This section locates, by PET-OMat-S calculations in UPET, the strain along [010] under uniaxial stress for which the uniaxial stress of SiGe6Pb (Amm2) equals 0.71 GPa within 0.10 GPa. Calculations are available only at -1.6, -0.8, +0.8 and +1.6 %.

The calculation at -0.8 %, the starting point, gives -0.67 GPa.

The value so far is too low. Since more stretching needs more tensile stress, the next run used +1.6 %, which gave 1.31 GPa.

The linear estimate from the last two runs places the target near +0.87 %. We run at +0.8 %, the closest available setting, and obtain 0.68 GPa.

This value falls within the tolerance, and no further runs are needed.